For TiFe (CsCl type), the maximum zone-centre phonon frequency without LO shift depends on the biaxial strain in the (001) plane. We look for the setting that gives 226.18 cm⁻¹, within 1.00 cm⁻¹, using PET-OMat-S in UPET. Runs can only be made at 0, +1.2, +2.4 and +3.6 %.

Our first run is at 0 %. It yields 234.61 cm⁻¹. The first setting tried was the outermost one available. The value it produced was too high. Only one direction is left open. The next run uses +1.2 % and returns 225.65 cm⁻¹. This meets the target of 226.18 cm⁻¹ within the tolerance. The search took two runs.